The aim is to find the biaxial strain in the (0001) plane at which AlInO3 (R32) has a volume per atom of 9.984 Å³, to within 0.030 Å³. The runs use PET-MAD-S 1.6 in UPET. Only the settings -4.5, -3, -1.5 and 0 % are available, so the search is limited to these values.

We start at 0 % and get 10.534 Å³.

The current value is too high. From physics, stretching a crystal usually gives it more volume. That points us to −3 %, and the run gives 10.158 Å³.

A straight line through the last two runs reaches the target at about −4.4 %. The nearest available setting is −4.5 %, which gives 9.976 Å³.

This is within the tolerance, so the search ends here.